Finding the biaxial strain in the (001) plane that gives MgZn2CdS4 (I-42m) a wanted band gap

Our aim is to tune the biaxial strain in the (001) plane until the band gap of MgZn2CdS4 (I-42m) equals 2.097 eV within 0.007 eV, with every step computed using PBEsol in SIESTA. It should be kept in mind that the geometries come from a prior relaxation with HSE06. The settings available for the runs are limited to 0, +0.75, +1.5 and +2.25 %.

At +2.25 %, the initial run gives a value of 1.963 eV. With the first setting at the end of the range giving a value that is too low, there is only one direction left in which to look. The search therefore continues with +0.75 %, which yields 2.068 eV. A linear estimate from the last two runs places the target at roughly +0.34 %, so the next run is at the nearest available setting, 0 %. It gives 2.096 eV. This lies within the tolerance of the target, so the search ends here.